Among 11 crystals of four elements, one with a mean nearest-neighbour distance of 2.388 Å, within 0.040 Å, was sought. Candidates were calculated one after another with PBEsol, using the unnamed plane-wave code. The candidates are listed below with their known mean atomic mass.

| candidate | mean atomic mass (u) |
|---|---|
| Al2In2S5O (C2) | 45.99 |
| ZrTiVN3 (P3m1) | 38.68 |
| TiPtSiGe (Pmn2_1) | 85.92 |
| Cd2Co3Ni3C2 (P-4m2) | 60.17 |
| RbCuH2O2 (C2) | 30.50 |
| Sc2InCu3O6 (C2/m) | 40.95 |
| CrCoRuSi (F-43m) | 60.02 |
| Li2CeYSe4 (C2/m) | 69.85 |
| LaFeAsO (P4/nmm) | 71.42 |
| NbIrRu2O8 (Imm2) | 51.27 |
| Cs2InAuBr6 (Fm-3m) | 105.70 |

In earlier results for crystals of four elements, those with a higher mean atomic mass tended to have a larger mean nearest-neighbour distance. Candidates were chosen with this in mind. First, Sc2InCu3O6 was taken, giving a mean nearest-neighbour distance of 1.894 Å. The result was too low, so a crystal with a higher mean atomic mass was taken next: Li2CeYSe4, whose mean atomic mass is 69.85 u. It gave 2.781 Å. Drawing a straight line through the previous two results pointed to a mean atomic mass of about 57.05 u. Among those left, CrCoRuSi (60.02 u) was closest. Its result was 2.481 Å. Too high. The search moved to a lower mean atomic mass and chose NbIrRu2O8, at 51.27 u, which gave 1.956 Å. The search stopped at this point. Its guiding rule, applied to the results obtained so far, pointed to a mean atomic mass between 51.27 u and 60.02 u. No untried candidate had a mean atomic mass in that interval. The nearest value found was 2.481 Å, for CrCoRuSi.